Goal: a volume per atom of 11.00 Å³ for ZrHfTiN3 (C2/m), within 0.01 Å³, by tuning the biaxial strain in the (001) plane. Calculations: PBEsol in VASP. I can only run the calculations at -0.5, 0, +0.5 and +1 %.

Starting at 0 %, I get 10.86 Å³. So far the result is too low. I know that stretching a crystal usually gives it more volume, so the next setting to try was +1 %. It gave 11.00 Å³. Good enough: the result is within tolerance, and I made two runs in total.